# Finding the right pressure for a chosen volume per atom in Cu (fcc)

At which pressure does the volume per atom of Cu (fcc) reach 11.43 Å³, give or take 0.02 Å³? Calculations with EAM in LAMMPS can answer that. The possible settings are 0, 1.5, 3, 4.5 and 6 GPa. Runs at other values are not an option.

We start at 0 GPa and get 11.80 Å³. Physics gives a clear hint here, since pressure lowers the volume per atom. As the value so far is too high, the next step is 3 GPa, which yields 11.55 Å³. On a straight line through the last two points, the target sits at about 4.4 GPa. The closest setting available is 4.5 GPa, with a result of 11.44 Å³. With this result inside the tolerance, the search is complete after three runs.

The table below lists every run described above, in the order in which they were made.

| pressure (GPa) | volume per atom (Å³) |
|---|---|
| 0 | 11.80 |
| 3 | 11.55 |
| 4.5 | 11.44 |